We seek, among 12 crystals that contain bismuth, a crystal with a density of 7.27 g/cm³. A deviation of 0.10 g/cm³ is accepted. Each candidate is calculated separately with PBE, using the unnamed code. The mean atomic mass requires no new calculation. The table shows it for every candidate.

```
candidate    structure  mean atomic mass (u)
BiS          CsCl type                 120.5
Bi2Te3           Pm-3m                 160.2
GaBi2Sb3S         R-3m                 126.4
NaHf3NbBi3       Pm-3m                 159.8
CsBi3       Cu3Au type                 190.0
GaBiTe2Se        P-6m2                 122.6
Ge2Bi2O          P-3m1                 115.8
Bi2Te2O3        P6/mmm                 103.0
BiS3          P6_3/mmc                  76.3
Ti3BiO3          P-6m2                  57.2
BiBr2         P4_2/nmc                 122.9
Bi2Te2O          P-4m2                 137.8
```

The choice is guided by a trend. For crystals that contain bismuth, those with a higher mean atomic mass mostly show a higher density. The first candidate is NaHf3NbBi3. Its density comes out as 10.04 g/cm³. The result lies above the target. We therefore turn to a crystal with a lower mean atomic mass: Bi2Te2O3, at 103.0 u. Its value is 6.08 g/cm³. A straight line through the two latest results suggests a mean atomic mass of about 120.1 u. Since BiS lies nearest, at 120.5 u, it is calculated next. The value is 8.72 g/cm³. Drawing a straight line through the last two points, we expect the target at a mean atomic mass of roughly 110.9 u. We take Ge2Bi2O (115.8 u), the nearest remaining. The result is 6.28 g/cm³. The search ends here without a match. The results so far, together with the rule that guided the search, place the wanted crystal at a mean atomic mass between 115.8 u and 120.5 u. None of the untried candidates lies in that range. The closest result was that of Ge2Bi2O, at 6.28 g/cm³.